# Tuning the band gap of Sc5GaN6 (C2/m) by biaxial strain in the (001) plane

Target: band gap of 0.263 eV for Sc5GaN6 (C2/m), within 0.006 eV. Setting to vary: biaxial strain in the (001) plane. Calculations with PBEsol in VASP. The available settings are 0, +1, +2 and +3 %. Nothing in between can be run.

First run at 0 %: 0.342 eV. The value from the first run was too high. That run was already at an end of the available settings. So the search moves to the one side left. Next is +1 %, with 0.305 eV. From a straight line through the last two results: about +2.1 %. Nearest setting, +2 %, gives 0.263 eV. This meets the target of 0.263 eV. Done after three runs.